For Si3Sn (R3m), the strain along [0001] under uniaxial stress is varied until the mean nearest-neighbour distance comes to 2.4364 Å, within 0.0008 Å. The calculations use CHGNet 0.3.0 in the chgnet package. The available settings are -3, -1.5, 0, +1.5 and +3 %, and runs at any other setting are not possible.

At 0 %, the result is 2.4349 Å. The result so far is too low, and stretching a crystal usually moves its atoms apart. This points to +3 %. Result: 2.4440 Å. Since the results at 0 % and +3 % bracket the target, a run at +1.5 %, between them, comes next. It yields 2.4368 Å. This is within the tolerance, and the search ends after three runs. Exactly 2.4364 Å corresponds to roughly +1.18 %, interpolated between the runs.